## Searching crystals of the Cu3Au type that contain palladium for a given shear modulus

We want to find, among 11 crystals of the Cu3Au type that contain palladium, a crystal with a shear modulus of 82.6 GPa, allowing 2.0 GPa either way. The shear modulus is calculated one candidate after another with PBE in VASP 6.6.1. For each candidate, the mean nearest-neighbour distance has been calculated before, and we gather these values in the table below.

\begin{tabular}{lr}
\hline
candidate & mean nearest-neighbour distance (Å) \\
\hline
Pd3Rh & 2.766 \\
PdPt3 & 2.798 \\
VPd3 & 2.756 \\
Cu3Pd & 2.631 \\
AuPd3 & 2.825 \\
Cd3Pd & 3.012 \\
Co3Pd & 2.578 \\
LiPd3 & 2.743 \\
Ni3Pd & 2.577 \\
CoPd3 & 2.732 \\
Pd3Ge & 2.780 \\
\hline
\end{tabular}

For crystals of the Cu3Au type that contain palladium, earlier results indicate that mean nearest-neighbour distance and shear modulus mostly run against each other. A larger mean nearest-neighbour distance tends to mean a smaller value of shear modulus, and we let this steer the search.

1. The search opens with Pd3Ge, whose shear modulus is 53.0 GPa.
2. Since the result is too low, we choose Cu3Pd, whose mean nearest-neighbour distance of 2.631 Å is smaller. The calculation gives 48.1 GPa.
3. This time the rule of thumb fails: Cu3Pd lies further from the target than before, so the mean nearest-neighbour distance cannot be all that counts. The search continues. Since the result is too low, we choose Ni3Pd, whose mean nearest-neighbour distance of 2.577 Å is smaller. The calculation gives 82.3 GPa.

We have therefore found the crystal we were looking for, after three runs in total.